## What strain along [0001] under uniaxial stress gives MgZnCdO3 (P3m1) the mean nearest-neighbour distance we are after

The aim was a mean nearest-neighbour distance of 2.0242 Å for MgZnCdO3 (P3m1), within 0.0020 Å, by adjusting the strain along [0001] under uniaxial stress. All runs were PBE calculations in VASP. Bear in mind that the only settings available for runs are 0, +1.5, +3 and +4.5 %.

To begin with I did a run at 0 % and got 2.0197 Å.

Because stretching a crystal usually moves its atoms apart, a value that is too low tells you which side of the range to search. I therefore went to +1.5 % and got 2.0276 Å.

So the search ends without a match. The target, 2.0242 Å, falls between the results for the neighbouring settings 0 % and +1.5 %, and neither is within the tolerance. The closest result is 2.0276 Å, for +1.5 %. On a straight line between the two, the target would be met at about +0.9 %.